### Exercise: finding a target volume per atom among crystals that contain aluminium

We search 11 crystals that contain aluminium for a volume per atom of 11.6 Å³, with a tolerance of 0.5 Å³, calculating one candidate at a time with SevenNet-l3i5 in SevenNet.

The table below lists the mean atomic mass of each candidate, which is already known.

| candidate | structure | mean atomic mass (u) |
|---|---|---|
| Ta5AlSiC3 | R3m | 100 |
| TiAlBi2O6 | P4/mmm | 59 |
| Al4Ni3Pt | P4/mmm | 60 |
| LaScAl2O6 | P-3m1 | 33 |
| AlGa2SbN4 | P-42m | 43 |
| AlGa4SbAs2P2 | Cm | 64 |
| AlRu2W | Heusler | 103 |
| Al2Au | antifluorite | 84 |
| Al5Sb4As | R3m | 70 |
| AlGa4SbAs4 | I-4m2 | 73 |
| Al3Ni2 | P-3m1 | 40 |

To guide the choice, we rely on earlier results for crystals that contain aluminium: where the mean atomic mass is higher, the volume per atom is mostly larger as well.

1. The first candidate is AlGa2SbN4, whose volume per atom comes out at 13.0 Å³.
2. Since the value is too high, we try Al3Ni2, whose mean atomic mass is lower at 40 u. The result is 13.8 Å³.
3. This result for Al3Ni2 goes against the rule of thumb, moving away from the target. The mean atomic mass is evidently not the only factor, so the search goes on. To bring the value down, we pick a crystal with a lower mean atomic mass: LaScAl2O6, at 33 u. This gives 12.0 Å³.

The target of 11.6 Å³ is met within the tolerance, so this is the crystal we wanted.